We search 10 crystals that contain oxygen for a density of 6.043 g/cm³. The tolerance is 0.100 g/cm³. Candidates are calculated one at a time with rVV10+U in the unnamed code. The candidates and their known mean atomic mass:

| candidate | structure | mean atomic mass (u) |
|---|---|---|
| KLaTi2O6 | Amm2 | 36.97 |
| BaSrZrHfO6 | Pmmm | 59.07 |
| LuYAl2O6 | I-42m | 41.38 |
| ZrTiPb2O6 | Pmm2 | 64.95 |
| SnO | Pmn2_1 | 67.35 |
| Hf3TiO8 | I-42m | 59.28 |
| BaSrZrSnO6 | Pmmm | 53.09 |
| KLaZr2O6 | Amm2 | 45.64 |
| HfTiPb2O6 | Pmm2 | 73.68 |
| BaSrZrTiO6 | Pmmm | 46.00 |

Among crystals that contain oxygen, a higher mean atomic mass mostly goes with a higher density. Earlier results show this. It guides which candidate to try next.

1. The search begins with HfTiPb2O6, which gives 8.726 g/cm³.
2. The result is too high. BaSrZrSnO6 has a lower mean atomic mass, namely 53.09 u. It comes out at 6.038 g/cm³.

This crystal is the one sought. The search took two runs.